Which of 12 crystals that contain germanium has a mean nearest-neighbour distance of 2.43 Å, within 0.02 Å? Candidates are calculated one at a time with r2SCAN in VASP.

Known mean atomic mass for all candidates:

| candidate | structure | mean atomic mass (u) |
|---|---|---|
| Ni3RuSiGe3 | Pm | 65.4 |
| HfSiGe2 | P-4m2 | 88.0 |
| ScGe4Sn3 | Pm-3m | 86.5 |
| Ta2Mo2Si7Ge | P4mm | 68.6 |
| ZrWSiGe | Pmm2 | 93.9 |
| Li2ZnGeSe2S2 | Fmm2 | 46.7 |
| Si7GeC8 | F-43m | 22.8 |
| ScCo6Ge6 | P6/mmm | 64.2 |
| HfGeSn2Sb4 | Cm | 121.9 |
| Pd2Pt4Ge3 | Amm2 | 134.6 |
| Si5Ge3 | Pm | 44.8 |
| Li2MgGeSe4 | I-42m | 53.3 |

Among crystals that contain germanium, earlier results show that a higher mean atomic mass mostly goes with a larger mean nearest-neighbour distance. This guides the choice of candidates.

Starting with Ta2Mo2Si7Ge, the result is 2.62 Å. The result lies above the target, so the search moves to a lower mean atomic mass. Si5Ge3, at 44.8 u, gives 2.37 Å. The linear estimate from the last two results is a mean atomic mass of about 50.5 u. The closest candidate left is Li2MgGeSe4, at 53.3 u, which gives 2.44 Å. This crystal is the one sought, and the search ends.